My aim in this section is to find the biaxial strain in the (001) plane at which Y2AlGa2InN6 (P1) attains a band gap of 2.43 eV, to within 0.01 eV. The calculations were done with r2SCAN, using the unnamed plane-wave code. The atomic positions and cell shapes are those obtained by an earlier relaxation with PBE. The available data are limited to the settings -0.8, 0, +0.8 and +1.6 %.

The run at 0 %, with which I began, gives 2.50 eV. The result exceeds the target. To learn which way to proceed, I ran a second calculation at +0.8 %, with the result 2.42 eV. The result falls within the tolerance, and two runs were enough to reach it.